We look for the biaxial strain in the (001) plane at which Be2Cd3Se4S (I-4m2) has a density of 5.319 g/cm³. A deviation of up to 0.010 g/cm³ is accepted. Each run is a PET-OMat-S+D3(BJ) calculation with UPET. Only the settings -3, -1.5, 0, +1.5 and +3 % are available for runs.

Run 1 is at 0 % and gives 5.165 g/cm³. So far the result is too low. From physics, stretching a crystal usually lowers its density. The next setting is chosen on the side this points to. -3 % gives 5.315 g/cm³. The result falls within the tolerance. The search is done, with two runs in total.